Finding a crystal with a set effective hole mass among sheets that contain iodine

This part of the report searches 11 sheets that contain iodine for one with an effective hole mass of 0.78 mₑ, within 0.03 mₑ, and the effective hole mass of each candidate is calculated in turn with r2SCAN+D3(BJ) in VASP.

From earlier calculations, the band gap is available for every candidate, as shown in the following table.

| candidate | form | band gap (eV) |
|---|---|---|
| PbI2 | single layer | 3.0 |
| HgI2 | 2 layers | 1.8 |
| SbI3 | single layer | 2.5 |
| ZrIN | single layer | 1.8 |
| BiTeI | single layer | 1.9 |
| MgI2 | 2 layers | 4.2 |
| CuI | 5 layers | 2.2 |
| MgZnI4 | 2 layers | 2.5 |
| BiI3 | single layer | 2.9 |
| Hg3AsSe3SI | 2 layers | 1.5 |
| CdI2 | 2 layers | 2.8 |

Among sheets that contain iodine, previous results suggest that when the band gap is larger, the effective hole mass is mostly larger too, so this relation was used to select candidates.

Starting with BiI3, the effective hole mass comes out as 1.56 mₑ.

Since the result is too high, I chose a crystal with a smaller band gap next, namely Hg3AsSe3SI (1.5 eV), and it gives 0.51 mₑ.

Drawing a straight line through the last two results, the target would be reached at a band gap of about 1.9 eV, so the nearest remaining candidate, BiTeI (1.9 eV), was calculated next and gives 0.76 mₑ.

As this falls within the allowed deviation from 0.78 mₑ, this crystal is the one that was sought, and the search stopped here.